Which of these 10 films with (100) faces has an ionisation energy of 5.0 eV, within 0.1 eV? We calculate the ionisation energy for one candidate at a time, using PBE in CP2K. Here is the band gap for each candidate, as found in earlier calculations:

| candidate | crystal structure | film | band gap (eV) |
|---|---|---|---|
| GaIn2As2P(100) | I-4m2 | 8.4 Å | 0.90 |
| TaNbO5(100) | Pmn2_1 | 5.8 Å | 2.34 |
| HfSiO4(100) | I-4m2 | 7.5 Å | 3.22 |
| SiGe(100) | Pmma | 7.9 Å, H-capped | 1.36 |
| LaTaO4(100) | I-4m2 | 10.0 Å | 2.23 |
| BaSrF4(100) | Pmn2_1 | 8.0 Å | 5.95 |
| Ti2O3(100) | Pnma | 3.9 Å | 0.50 |
| ZrSiO4(100) | I-4m2 | 7.4 Å | 3.04 |
| NbGaO4(100) | Cmmm | 6.5 Å | 1.68 |
| Al3GaO6(100) | – | 12 Å, Ga at the surface | 3.58 |

Earlier results for films with (100) faces show that those with a larger band gap mostly have a higher ionisation energy. We use this to guide our choice.

1. First we calculate LaTaO4(100) and get an ionisation energy of 5.2 eV.
2. We are above the target, which points to a smaller band gap. The next candidate is NbGaO4(100), with a band gap of 1.68 eV, and it gives 7.6 eV.
3. This time the rule of thumb did not work: the result for NbGaO4(100) moved away from the target. Other things besides the band gap matter, and the search goes on. To bring the value down, we go to a crystal with a smaller band gap: Ti2O3(100), at 0.50 eV. This gives 4.7 eV.
4. If we draw a straight line through the last two results, the target falls at a band gap of about 0.62 eV. The closest remaining candidate is GaIn2As2P(100) (0.90 eV), which gives 5.0 eV.

This crystal matches the target of 5.0 eV, so we are done after four runs.